The aim is to identify which of 10 films that contain germanium has a work function of 4.800 eV, within 0.050 eV. The work function is calculated for one candidate at a time, using PBEsol in Quantum ESPRESSO.

For all candidates, the mean nearest-neighbour distance has already been calculated. The values are collected below.

| candidate | crystal structure | film | mean nearest-neighbour distance (Å) |
|---|---|---|---|
| Si5GeC2(11-20) | R3m | 4.9 Å | 2.056 |
| PdPtGe2(010) | Pmc2_1 | 6.1 Å | 2.447 |
| Mo2Si3Ge(010) | Amm2 | 4.6 Å | 2.516 |
| LaCoAgGe2(100) | I-4m2 | 4.2 Å | 2.431 |
| ZrPtGe2(100) | Pmn2_1 | 4.1 Å | 2.623 |
| WMoSi3Ge(010) | Amm2 | 6.8 Å | 2.541 |
| Ni2SiGe(010) | P2_1/m | 6.8 Å | 2.268 |
| NaAlGe(100) | P4/nmm | 10.4 Å | 2.742 |
| TiRuGe(001) | P4/nmm | 6.1 Å | 2.582 |
| RuGe2(111) | fluorite | 10.2 Å | 2.504 |

Earlier results for films that contain germanium show that those with a larger mean nearest-neighbour distance mostly have a smaller work function. This relation is used to guide the choice of candidates.

1. The first calculation is carried out for Mo2Si3Ge(010) and yields a work function of 4.313 eV.
2. This is too low, so a crystal with a smaller mean nearest-neighbour distance is chosen next: Ni2SiGe(010), with a mean nearest-neighbour distance of 2.268 Å. It gives 4.777 eV.

With 4.777 eV, Ni2SiGe(010) satisfies the target, and no further candidates need to be calculated.